The aim is to find, among 9 point defects in crystals that contain germanium, one with a defect formation energy of 2.220 eV, within 0.070 eV. Candidates are calculated one by one with optB88-vdW in CP2K 2026.2.

The table lists the outward shift of the neighbours for each candidate, taken from earlier calculations.

```
candidate    crystal structure                                                       defect  mean outward shift of neighbours (Å)
Ge3Sn3N8                   P-6          N vacancy (next to 2 Ge and 1 Sn), cell of 27 atoms                                −0.130
GeSb2Te4                  R-3m                          Te-on-Ge antisite, cell of 28 atoms                                 0.106
Si3Ge4Sn                  Pmm2  Sn-on-Ge antisite (next to 2 Si and 2 Sn), cell of 32 atoms                                 0.127
Ge3Bi2Te6                  R3m                   Ge vacancy (site 2 of 3), cell of 32 atoms                                −0.031
SiGe11                      Cm                  Ge vacancy (site 3 of 11), cell of 23 atoms                                −0.173
GeSb2Te2Se2                R3m                  Sb vacancy (next to 6 Se), cell of 27 atoms                                 0.075
GeSnSe2                 Pmc2_1                                 Ge vacancy, cell of 31 atoms                                 0.038
GeBi2Te4                  R-3m                   Te vacancy (3-fold site), cell of 27 atoms                                −0.170
SiGe4                     C2/m                   Ge vacancy (site 4 of 4), cell of 29 atoms                                −0.327
```

In earlier results for point defects in crystals that contain germanium, those with a larger outward shift of the neighbours mostly have a lower defect formation energy. The choice of candidate follows this trend. The first run, on the Te-on-Ge antisite in GeSb2Te4, yields 0.287 eV. A smaller outward shift of the neighbours should raise the result, so the Ge vacancy in SiGe4 (−0.327 Å) follows and gives 2.249 eV. This is the crystal the search was looking for.